Finding a suitable band gap among crystals of four elements

We have 10 crystals of four elements and want one whose band gap is 2.35 eV, give or take 0.10 eV. The band gap is calculated with ABINIT at the LDA level, one crystal at a time. A separate method, PBE, was used to relax the crystal structures before these calculations were run.

The table below lists the mean atomic mass of each candidate, which is already known.

```
candidate   structure  mean atomic mass (u)
ZrTiPb2O6        P4mm                  64.9
AlGa2AsP2        P3m1                  50.5
Ca2SbPO6        Fm-3m                  32.9
BaSrTi2O6        I4mm                  41.7
MgZnAl4O8       F-43m                  23.3
HfNb2CN2       I4/mmm                  67.4
RbInSiO4         P6_3                  41.8
HfTaSi2Ge2         C2                  93.5
Zr2HfSnO8       P-42m                  50.6
ZrTiPb2O6        Pmm2                  64.9
```

In earlier results for crystals of four elements, the mean atomic mass and the band gap mostly move in opposite directions, with a higher mean atomic mass going with a smaller band gap. This tells us which candidate to pick.

First, Zr2HfSnO8: the calculation gives 3.68 eV. That is too high, so we pick a crystal with a higher mean atomic mass: HfNb2CN2, whose mean atomic mass is 67.4 u. It gives 0.00 eV. That falls short of the target, so we choose a candidate with a lower mean atomic mass, namely ZrTiPb2O6 (P4mm) at 64.9 u. The calculation gives 2.39 eV. This is close enough, so this crystal is our answer after three runs.